The search here runs through 11 point defects in crystals that contain tellurium, looking for a maximum gap near the Fermi level of 0.25 eV within 0.05 eV. Each candidate is calculated in turn with r2SCAN, using GPAW.

Each candidate's distance to the site's neighbours has been calculated before, and the values are listed below.

| candidate | crystal structure | defect | mean distance to neighbours (Å) |
|---|---|---|---|
| Pt4TeSe3S4 | – | 25% Ga, sheet | 2.547 |
| GaSb3Te2Se4 | – | Br-doped, sheet, cell of 20 atoms | 3.113 |
| Rb2TeSe4 | C2/m | 25% Nb | 2.510 |
| Ge2SnTe3 | Cm | In-doped, cell of 24 atoms | 3.157 |
| CaTe2 | Pa-3 | As-doped, cell of 24 atoms | 2.548 |
| Li8TeS3 | Pm-3m | Br-doped, cell of 48 atoms | 2.746 |
| Sb2Te3 | – | 16.7% P, sheet | 2.648 |
| Pb3TeS2 | P-3m1 | Cl-doped, cell of 24 atoms | 3.219 |
| Cd2TeSe | R3m | Hg-doped, cell of 28 atoms | 2.776 |
| Ga2Te5 | I4/m | Ge-doped, cell of 28 atoms | 2.742 |
| WTe2 | – | 12.5% Sb, sheet | 2.764 |

For point defects in crystals that contain tellurium, earlier calculations suggest that the maximum gap near the Fermi level is mostly smaller when the distance to the site's neighbours is larger. The choice of candidates follows that trend.

The search starts with Ge-doped Ga2Te5, which gives 0.64 eV.

Since the value is above the target, Hg-doped Cd2TeSe follows, its distance to the site's neighbours of 2.776 Å being larger. It returns 0.57 eV.

Above the target, then. Next in line is In-doped Ge2SnTe3, chosen for its larger distance to the site's neighbours of 3.157 Å, and it gives 0.24 eV.

That matches the target of 0.25 eV, so this crystal is the one sought.